Finding the pressure at which Si3N4 (I-43d) reaches a chosen mean nearest-neighbour distance

In this exercise we ask at which pressure the mean nearest-neighbour distance of Si3N4 (I-43d) reaches 1.7247 Å, within 0.0020 Å. We answer the question with PET-MAD-S 1.6 calculations in UPET 0.3.1. Keep in mind that runs are available only at 0, 5, 10, 15 and 20 GPa, so the answer has to be one of these values.

As a starting point we take 20 GPa, and the result is 1.7064 Å. Our current result is too low, and we know that pressure usually brings the atoms closer together. This tells us which side of the range to search, and the next run, with 15 GPa, gives 1.7147 Å. A straight line through the last two runs reaches the target at about 9.0 GPa. The nearest available setting is 10 GPa, and it gives 1.7236 Å. This lies within the tolerance of the target, so the search ends here.